## Which of the crystals of four elements has the wanted minimum direct gap

Which of 15 crystals of four elements has a minimum direct gap of 0.776 eV, within 0.100 eV? The minimum direct gap is calculated for one candidate at a time, with mBJ in VASP 6.6.1. The crystal structures were relaxed beforehand with another method, PBEsol. The table below gives the mean atomic mass of each candidate, which is already known.

```
candidate           mean atomic mass (u)
Zn6Cd2SeS7 (Cm)                    57.53
Mg4Te2SeS (P3m1)                   57.93
Sr2HfTiO6 (Fm-3m)                  49.76
MgZn2TeSe2 (P3m1)                  73.43
LuGa2InO6 (R3)                     52.52
Cs2GaInSe4 (I-42m)                 95.78
Mg2HfTiO6 (P4/mmm)                 37.10
Sr3HfTi2O9 (P-3m1)                 45.41
ScAl2InO6 (R3)                     30.97
ZrGe2SnO6 (Fm-3m)                  45.12
Sr2GaSbO6 (P4/mbm)                 46.27
AlGa3In2As6 (Cm)                   76.28
HfTiPb2O6 (I4mm)                   73.68
HfTiRu2O8 (P4mm)                   46.37
Cd2HgTe2Se (P3m1)                 126.60
```

Earlier results for crystals of four elements show a trend. Those with a higher mean atomic mass mostly have a smaller minimum direct gap. We use this to guide the choice.

We start with ZrGe2SnO6, which gives 2.576 eV.

The value exceeds the target. AlGa3In2As6, whose mean atomic mass is higher at 76.28 u, is calculated next. It gives 1.180 eV.

A straight line through the last two results puts the target at a mean atomic mass of about 85.30 u. Of the candidates left, Cs2GaInSe4 comes nearest, with 95.78 u. It gives 2.936 eV.

The result for Cs2GaInSe4 moved away from the target, against the rule of thumb. So the mean atomic mass is not all that counts. The search goes on. Since the value is too high, we move to a higher mean atomic mass. The candidate is Cd2HgTe2Se (126.60 u), which gives 0.758 eV.

This crystal meets the target. The search took four runs.